This section determines the biaxial strain in the (001) plane for which the band gap of MnSO4 (Cmcm) is 1.381 eV within 0.004 eV. All runs use optB86b-vdW in VASP. The geometries were taken from earlier relaxations with r2SCAN. Runs are available at -3.6, -2.4, -1.2 and 0 % and at no intermediate or further settings.

A first run at 0 % results in 1.321 eV. The first run used a setting at one end of the available range, and the result was too low. Only settings on one side are therefore left, and -2.4 % was run next. It gave 1.378 eV. This is within the tolerance, so the search ends after two runs.